### Hf2Se3S (P-3m1): biaxial strain in the (0001) plane required for a given strain normal to the plane

Problem: at which biaxial strain in the (0001) plane does the strain normal to the plane of Hf2Se3S (P-3m1) reach −0.81 %, within 0.08 %? Calculations with PBE+D3(BJ) in GPAW answer this. Runs can be carried out at -2, -1, +1 and +2 % and at no other setting.

Starting at −2 % gives 0.78 %.

The current result is too high. It is known that a crystal that is stretched in a plane usually gets thinner across it. The search therefore moves to −1 %, which yields 0.39 %.

From the last two runs, a straight line puts the target near +2.1 %. Taking the closest setting, +2 %, gives −0.85 %.

This meets the target −0.81 % within the tolerance. The search ends, having taken three runs.